For HfTiN2 (P-6m2), we look for the biaxial strain in the (11-20) plane that gives a volume per atom of 10.37 Å³, to within 0.02 Å³. Each run is a PBEsol calculation in Quantum ESPRESSO. We can carry out runs at -3, -2, -1 and 0 % and at no other settings.

Starting at -3 %, we find 9.93 Å³. So far the value is too low. Physics gives a clear hint here: stretching a crystal usually gives it more volume. Following that hint, we move to -1 % and obtain 10.23 Å³. A straight line through the last two runs reaches the target at about -0.1 %. The nearest setting available is 0 %, which gives 10.38 Å³. This result lies within the tolerance, which completes the search.